The task is to find the pressure that brings the mean nearest-neighbour distance of NbMoN2 (P-6m2) to 2.1631 Å, within 0.0009 Å. Each run is a calculation with PBEsol in the unnamed code. Runs are possible only at the settings 0, 2.5, 5, 7.5 and 10 GPa.

We begin at 0 GPa. The result is 2.1815 Å. Physics helps here: pressure usually brings the atoms closer together. The current value is too high. So we move to 5 GPa. Its result is 2.1717 Å.

A linear estimate from the last two runs gives about 9.4 GPa. The nearest setting we can use is 10 GPa. There the value is 2.1626 Å. That is close enough to 2.1631 Å. No further run is needed.